### Looking through films that contain tantalum for a crystal with a given ionisation energy

Which of 14 films that contain tantalum has an ionisation energy of 4.619 eV, within 0.100 eV? We calculate the ionisation energy one candidate at a time with r2SCAN in the unnamed code.

For each candidate, the band gap is known from earlier calculations and appears below.

```
candidate         crystal structure    film  band gap (eV)
TaAlO4(010)                    Pbcn  11.3 Å            3.9
TaC(110)                zinc blende   6.8 Å            0.3
ScHfTaO6(100)                P4_2nm   7.2 Å            3.9
Mg2TaN3(010)                   C2/m   9.2 Å            0.9
LaTaSi2O8(100)                I-4m2  10.3 Å            3.4
ScTaO4(110)                    P2/c  11.0 Å            3.8
LuTaO4(010)                      Pc   5.0 Å            4.5
MgTaNbO6(100)               P-42_1m   7.1 Å            3.2
TaNbO5(010)                  P2_1/m   9.6 Å            2.5
TaZn2N3(100)                 Cmc2_1   9.7 Å            2.6
TaGaO4(001)                    P2/c  12.4 Å            3.5
Li2TaSbO6(11-20)                R-3  10.4 Å            3.0
ScZrTaO6(100)                P4_2nm   9.6 Å            4.1
YTaO4(110)                     C2/c  14.2 Å            4.5
```

Among films that contain tantalum, a larger band gap has mostly gone with a higher ionisation energy in earlier results, which helps us decide what to try.

For TaNbO5(010), the first candidate, we obtain 6.471 eV. We need to come down, so we try a smaller band gap: Mg2TaN3(010) at 0.9 eV, which gives 4.683 eV. This is close enough, so the search ends with this crystal after two runs.